# Crystals of space group P3m1 that contain oxygen screened for a given net spin moment per atom

The task was to find which of 11 crystals of space group P3m1 that contain oxygen had a net spin moment per atom of 0.303 μB, within 0.010 μB. The net spin moment per atom was calculated with PBEsol in the unnamed plane-wave code for one candidate at a time. The table below gives the mean nearest-neighbour distance for each candidate, taken from calculations made earlier.

| candidate | mean nearest-neighbour distance (Å) |
|---|---|
| Mg3Zn2CuO6 | 1.962 |
| PrSmO3 | 2.325 |
| MgCd2NiO4 | 2.023 |
| Mg4Zn3NiO8 | 1.964 |
| MgCd2CoO4 | 2.022 |
| ZnCuO2 | 1.941 |
| MgZnCuO3 | 1.949 |
| Zn5Cd2CuO8 | 1.999 |
| ZnCd2CuO4 | 2.034 |
| GaCuO2 | 1.897 |
| MnZn5Cd2O8 | 2.000 |

For crystals of space group P3m1 that contain oxygen, earlier results had shown that the mean nearest-neighbour distance and the net spin moment per atom mostly rose together, with a larger mean nearest-neighbour distance giving a larger net spin moment per atom. We relied on this when choosing.

MgCd2CoO4 was taken first, and its net spin moment per atom came out at 0.385 μB. Because the last result was too high, Zn5Cd2CuO8, with a smaller mean nearest-neighbour distance of 1.999 Å, was calculated next and gave 0.030 μB. The value fell short of the target, so the search turned to a crystal with a larger mean nearest-neighbour distance, MnZn5Cd2O8 at 2.000 Å. The result was 0.303 μB. That result matched 0.303 μB within the tolerance, so the search stopped after three runs.